Which share of Sb replaced by As gives Al2SbP (P-4m2) a band gap of 2.27 eV, within 0.04 eV? Calculations with PBE0@PBE in GPAW settle this. We relax the crystal structures with PBE before these calculations. Only 0, 33.3, 66.7 and 100 % are available as settings for the runs.

We begin with 33.3 %, which gives 2.07 eV.

The result falls short, and a single run does not tell us which way to move. A run at 0 % gives 1.82 eV.

From the last two runs, a linear estimate gives about 60 %. The nearest setting we can use is 66.7 %, and it gives 2.29 eV.

That is close enough to the target of 2.27 eV, and the search ends.